Our task is to find, among 14 tin-doped crystals that contain oxygen, a crystal whose change in volume per atom is 1.129 %, within 0.100 %. Each candidate is calculated in turn with rigid-ion Morse, using LAMMPS 22 Jul 2025.

Earlier calculations have already provided the distance to the site's neighbours for all candidates. They are collected in the following table.

| candidate | crystal structure | defect | mean distance to neighbours (Å) |
|---|---|---|---|
| Sc2Ge2O7 | C2/m | Sn-doped, cell of 33 atoms | 1.91 |
| CaGe2O5 | Pbam | Sn-doped, cell of 32 atoms | 2.01 |
| Mg2SiO4 | spinel | Sn-doped, cell of 56 atoms | 1.91 |
| TiCoO3 | R-3 | Sn-doped, cell of 40 atoms | 2.03 |
| GeO2 | Pbcn | Sn-doped, cell of 24 atoms | 2.03 |
| SiO2 | C2/c | Sn-doped, cell of 24 atoms | 1.91 |
| Zn2SiO4 | I-42d | Sn-doped, cell of 28 atoms | 1.91 |
| SiGeO4 | P-42_1m | Sn-doped, cell of 24 atoms | 2.00 |
| MgCoGeO4 | Imma | Sn-doped, cell of 28 atoms | 2.02 |
| TiZnO3 | R-3 | Sn-doped, cell of 40 atoms | 2.02 |
| Mg2GeO4 | spinel | Sn-doped, cell of 56 atoms | 1.91 |
| MnGeO3 | R-3 | Sn-doped, cell of 40 atoms | 2.01 |
| ZrO2 | P2_1/c | Sn-doped, cell of 24 atoms | 2.16 |
| SrTiO3 | cubic perovskite | Sn-doped, cell of 40 atoms | 2.03 |

Earlier results for tin-doped crystals that contain oxygen show that those with a larger distance to the site's neighbours mostly have a smaller change in volume per atom. We use this to guide the choice.

We begin with Sn-doped SiO2, for which the calculation gives 7.321 %. Since we are above the target, we choose a crystal with a larger distance to the site's neighbours. Sn-doped ZrO2, at 2.16 Å, gives 0.521 %. This is too low, so we turn to a crystal with a smaller distance to the site's neighbours: Sn-doped TiCoO3, whose distance to the site's neighbours is 2.03 Å. It gives 1.103 %. That is close enough to the target of 1.129 %, so this crystal is our answer.